# Locating a target mean nearest-neighbour distance for Li (bcc) by scanning the biaxial strain in the (111) plane

For Li (bcc), the biaxial strain in the (111) plane giving a mean nearest-neighbour distance of 2.97 Å within 0.01 Å is sought through PET-OMat-S calculations in UPET 0.3.1. The accessible settings are limited to -2.25, -1.5, -0.75 and 0 %.

At -2.25 %, the initial calculation yields 2.91 Å. The value so far is too low. Since stretching a crystal usually moves its atoms apart, the next run uses -1.5 % and gives 2.93 Å. A straight line through the last two runs reaches the target near 0.00 %. The nearest available setting, 0 %, gives 2.97 Å. This value is within the tolerance, and the search stops here after three runs.